Calculations with PBE, run in VASP, are used to find the biaxial strain in the (001) plane that gives HfSnO4 (Cmmm) a strain normal to the plane of −0.3 % within 0.1 %. Runs can be carried out at the following settings only: -1, -0.5, +0.5 and +1 %.

The first run, at −0.5 %, gives 0.3 %.

It is known that a crystal that is stretched in a plane usually gets thinner across it. With the current value too high, this points to +0.5 % as the next setting, which gives −0.3 %. The target is −0.3 %, and this result falls within the tolerance. The search ends after two runs.